# Mg2ZnO3 (C2/m): setting the density by biaxial strain in the (001) plane

The question is which biaxial strain in the (001) plane brings the density of Mg2ZnO3 (C2/m) to 4.850 g/cm³, within 0.009 g/cm³. Calculations with PBEsol in VASP answer it. The available settings are -3, -2, -1 and 0 %. No others can be run.

The first run, at 0 %, gives 4.731 g/cm³. The value so far is too low. It is known that stretching a crystal usually lowers its density. This points to -2 %. The run there gave 4.853 g/cm³. This matches the target within the tolerance. The search ends here.